**Selecting one of the crystals that contain titanium by its density of states near the Fermi level**

I am looking for a crystal among 14 crystals that contain titanium whose density of states near the Fermi level is 0.227 states/eV per atom, give or take 0.009 states/eV per atom. Each candidate is calculated separately with HSE06 in VASP. Structural relaxation was done separately, with r2SCAN, before the calculations reported here. For each candidate I already have the mean atomic mass:

<table>
<tr><th>candidate</th><th>structure</th><th>mean atomic mass (u)</th></tr>
<tr><td>TiPtSiGe</td><td>Pmn2_1</td><td>85.92</td></tr>
<tr><td>TiIrSi</td><td>P-62m</td><td>89.39</td></tr>
<tr><td>Zr2Ti2CN3</td><td>R3m</td><td>41.53</td></tr>
<tr><td>Ba2TiTaO6</td><td>Fm-3m</td><td>59.95</td></tr>
<tr><td>TiCoSiGe</td><td>Pmn2_1</td><td>51.88</td></tr>
<tr><td>TiSe</td><td>WC type</td><td>63.42</td></tr>
<tr><td>Ti2CuSb3</td><td>P-4m2</td><td>87.43</td></tr>
<tr><td>Zr2HfTiN2</td><td>Amm2</td><td>72.80</td></tr>
<tr><td>TiPt</td><td>Pmma</td><td>121.47</td></tr>
<tr><td>TiCoSi</td><td>P-62m</td><td>44.96</td></tr>
<tr><td>ZrTi2N3</td><td>I4/mmm</td><td>38.16</td></tr>
<tr><td>TiNbWC3</td><td>P3m1</td><td>60.11</td></tr>
<tr><td>Ba2TiNbO6</td><td>Fm-3m</td><td>51.14</td></tr>
<tr><td>TiSi</td><td>Cmcm</td><td>37.98</td></tr>
</table>

My choice follows a trend from earlier results for crystals that contain titanium: a higher mean atomic mass mostly means a higher density of states near the Fermi level. The first candidate is Ti2CuSb3, with a density of states near the Fermi level of 0.382 states/eV per atom. Above the target, so next comes TiCoSiGe, whose mean atomic mass is lower at 51.88 u. It gives 0.309 states/eV per atom. The value lies above the target, which points to a lower mean atomic mass. The next candidate is TiSi, with 37.98 u, and it yields 0.224 states/eV per atom. This crystal meets the criterion, so I stopped after three runs.